# Target band gap: a search through crystals of space group P2_1/c

Goal: among 13 crystals of space group P2_1/c, a crystal with a band gap of 1.68 eV (within 0.20 eV). Each candidate was run singly with PBE in Quantum ESPRESSO 7.5. Structures used here came from an earlier relaxation with PBEsol.

Before the runs, the mean atomic mass of all candidates was available, as follows.

| candidate | mean atomic mass (u) |
|---|---|
| Y2Si2O7 | 31.45 |
| K2Zn2O3 | 36.71 |
| ZrHfS4 | 66.33 |
| YScAl2O6 | 28.38 |
| La2ScInO6 | 53.36 |
| Ca2GeO4 | 30.97 |
| HfNbO4 | 55.90 |
| Cu2BiS3 | 72.04 |
| HfMoO4 | 56.41 |
| Au2BiS3 | 116.52 |
| HfTaO4 | 70.57 |
| CsHSO4 | 32.85 |
| BiSbO4 | 65.79 |

Earlier results for crystals of space group P2_1/c showed that those with a higher mean atomic mass mostly had a smaller band gap. This guided the choice of candidates.

First candidate: HfMoO4. Its band gap came out as 0.00 eV. Since the value was too low, the next candidate needed a lower mean atomic mass. K2Zn2O3, at 36.71 u, was run and gave 1.57 eV. Its result lay within the tolerance, so this was the crystal looked for. The search ended after two runs.